Using WC in SIESTA, we look for the biaxial strain in the (10-10) plane at which the mean nearest-neighbour distance of WMoN2 (P-3m1) equals 2.1778 Å to within 0.0010 Å. Only the settings 0, +0.8, +1.6 and +2.4 % can be computed, and the search is restricted to these values.

The search begins at +2.4 %, with a result of 2.1927 Å. The result so far is too high, and stretching a crystal usually moves its atoms apart. On that basis the search continues with +1.6 %, which returns 2.1856 Å. From the last two runs, a linear estimate gives about +0.72 %. At +0.8 %, the nearest available setting, the result is 2.1782 Å. The result lies within the tolerance, which completes the search after three runs.